For Mg5HgTe2Se3S (Cm), the biaxial strain in the (100) plane was sought at which the in-plane stress equalled −0.723 GPa to within 0.100 GPa. The in-plane stress was calculated with PBEsol using VASP. No settings other than -2.4, -1.2, +1.2 and +2.4 % could be used for the runs.

A first calculation was carried out at −2.4 % and gave −1.346 GPa. The current value was too low, and because more stretching needs more tensile stress, the search turned to the side this implied. At −1.2 % the result was −0.672 GPa. This met the target of −0.723 GPa within the tolerance, and no further runs were made.